Screening crystals of space group I-4 by refractive index

Among 10 crystals of space group I-4, one with a refractive index of 2.642 (tolerance 0.020) is sought. Each candidate is calculated separately, PBEsol in the unnamed plane-wave code. Each candidate's minimum direct gap is already known from earlier calculations, as listed below.

| candidate | minimum direct gap (eV) |
|---|---|
| LiH2N | 3.46 |
| AlAgSiS4 | 2.99 |
| Na2CuPS4 | 2.17 |
| Sr2SiGeN4 | 3.50 |
| LiAl2AgTe4 | 1.80 |
| Al4SeC2S | 1.36 |
| Ca2SiGeN4 | 3.66 |
| Ba2SiGeN4 | 2.57 |
| AlAg2BS4 | 2.16 |
| Mg2SiGeN4 | 3.48 |

The choice of candidates follows a trend seen earlier for crystals of space group I-4. Those with a larger minimum direct gap mostly have a lower refractive index.

The first candidate is Sr2SiGeN4. Its refractive index comes out as 2.341. Too low. AlAgSiS4, whose minimum direct gap is 2.99 eV, is smaller in minimum direct gap and gives 2.394. Below target. Next is Na2CuPS4, with a smaller minimum direct gap of 2.17 eV: 2.391. The rule of thumb fails for Na2CuPS4: its result moved away from the target. So minimum direct gap is not the only factor. The search goes on. To bring the value up, Al4SeC2S is chosen for its smaller minimum direct gap (1.36 eV). Result: 2.660. The result is close enough to 2.642, and the search ends with this crystal.